Which of 9 films with (11-20) faces has a work function of 4.9 eV, within 0.1 eV? The work function is calculated for one candidate at a time, with r2SCAN in GPAW 26.7.0. The mean nearest-neighbour distance of each candidate, known from earlier calculations, is listed in the following table.

```
candidate     crystal structure    film  mean nearest-neighbour distance (Å)
GeC5(11-20)                P3m1   6.9 Å                               1.5547
HfSe(11-20)             WC type   5.2 Å                               2.6992
NbP(11-20)              WC type   6.6 Å                               2.4742
SrGe2(11-20)          CdI2 type   8.2 Å                               2.7735
Zr(11-20)                   hcp   8.0 Å                               3.0385
TaNbC(11-20)               P3m1   7.8 Å                               2.1160
MoB2(11-20)              P6/mmm   7.5 Å                               1.9391
AlB2(11-20)              P6/mmm   9.0 Å                               1.9120
BaSi2(11-20)          CdI2 type  10.1 Å                               2.7431
```

Among films with (11-20) faces, a larger mean nearest-neighbour distance has mostly been found together with a smaller work function in earlier results, and the selection was guided accordingly. The calculation for the first candidate, SrGe2(11-20), yields 3.6 eV. Since the value is too low, a candidate with a smaller mean nearest-neighbour distance is chosen. TaNbC(11-20) (2.1160 Å) gives 3.5 eV. For TaNbC(11-20), the value moves away from the target, which shows that the mean nearest-neighbour distance is not the only factor. The search is continued nonetheless. With the result too low, GeC5(11-20) is taken next, as its mean nearest-neighbour distance of 1.5547 Å is smaller. It gives 5.2 eV. A crystal with a larger mean nearest-neighbour distance is required, as the last value is too high. AlB2(11-20), whose mean nearest-neighbour distance is 1.9120 Å, yields 4.9 eV. A value of 4.9 eV is obtained for AlB2(11-20), which meets the target after four runs.